### Matching a required c-axis Drude plasma energy within crystals that contain titanium

Which of 10 crystals that contain titanium has a c-axis Drude plasma energy of 6.155 eV, within 0.300 eV? The c-axis Drude plasma energy is calculated with PBEsol in the unnamed code, one candidate at a time.

The Fermi velocity of each candidate, known from earlier calculations, is listed below.

```
candidate	structure	mean Fermi velocity (×10⁵ m/s)
ZrTiN2	P4/mmm	7.491
TiTaCN	P4/mmm	7.960
TiAl	P4/nmm	3.231
TiCuS2	P-3m1	3.503
HfTiCN	R3m	6.715
TiAl2Mo	I4/mmm	4.606
TiRu2Ge	P4/mmm	3.344
Ti2GaC	R-3m	4.283
Ti2AlAg	P3m1	2.626
NaTiO2	R-3m	3.281
```

The choice is guided by earlier results for crystals that contain titanium: a higher Fermi velocity usually comes with a higher c-axis Drude plasma energy. The search starts with TiAl, which gives 4.390 eV. The value lies below the target, so Ti2GaC is chosen for its higher Fermi velocity, 4.283 ×10⁵ m/s. It yields 2.534 eV. The result for Ti2GaC moved away from the target, against the rule of thumb, so Fermi velocity is not all that counts. To bring the result up, a crystal with a higher Fermi velocity is needed, and HfTiCN, with a Fermi velocity of 6.715 ×10⁵ m/s, gives 6.286 eV. That is close enough to the target, and this crystal is the one looked for.